Adjusting strain along [110] under uniaxial stress to obtain a given volume per atom for EuMnCoAs2 (I-4m2)

The question taken up next concerns EuMnCoAs2 (I-4m2): which strain along [110] under uniaxial stress gives it a volume per atom of 16.275 Å³, to within 0.010 Å³? It is settled by calculations with PBEsol in the unnamed plane-wave code. Calculations are available at -2.4, -1.2, 0, +1.2 and +2.4 % and at no other settings.

The search opens with a run at 0 %, which gives 16.256 Å³.

It is known that stretching a crystal usually gives it more volume. Given a value that is too low, the search turns to +1.2 %, where the result is 16.309 Å³. No available setting meets the target of 16.275 Å³ within the tolerance. It lies between the results for 0 % and +1.2 %, which are neighbours, and the nearer one is 0 %, giving 16.256 Å³. Joining the two results by a straight line gives about +0.4 %.